Screening crystals of two elements for a target maximum zone-centre phonon frequency without LO shift

We looked for a crystal with a maximum zone-centre phonon frequency without LO shift of 507.5 cm⁻¹, give or take 20.0 cm⁻¹, among 9 crystals of two elements. Candidates were calculated one by one with PBE in the unnamed plane-wave code.

Earlier calculations give the mean nearest-neighbour distance of each candidate, listed below.

| candidate | structure | mean nearest-neighbour distance (Å) |
|---|---|---|
| Au7Pt | Fm-3m | 2.92 |
| Ga2O3 | R-3c | 1.95 |
| BiTe | rock salt | 3.25 |
| YAg2 | I4/mmm | 3.05 |
| Pb3Bi2 | P-3m1 | 3.30 |
| TiAl | P4/mmm | 2.82 |
| GeO2 | rutile | 1.90 |
| TlI | rock salt | 3.56 |
| NiP | NiAs type | 2.34 |

Since earlier results for crystals of two elements show a larger mean nearest-neighbour distance mostly going with a lower maximum zone-centre phonon frequency without LO shift, the search follows that pattern when choosing candidates.

1. A first calculation for Au7Pt gives a maximum zone-centre phonon frequency without LO shift of 147.7 cm⁻¹.
2. The result is below the target, so the next candidate should have a smaller mean nearest-neighbour distance. Ga2O3, with 1.95 Å, comes out at 647.5 cm⁻¹.
3. Drawing a straight line through the last two points, the target should sit near a mean nearest-neighbour distance of 2.22 Å. NiP is nearest among those left, with 2.34 Å, and comes out at 315.7 cm⁻¹.

No match this time. For the target (507.5 cm⁻¹), the results and the selection rule point to a mean nearest-neighbour distance somewhere between 1.95 Å and 2.34 Å, and none of the candidates left to try lies there. Closest so far: Ga2O3, with 647.5 cm⁻¹.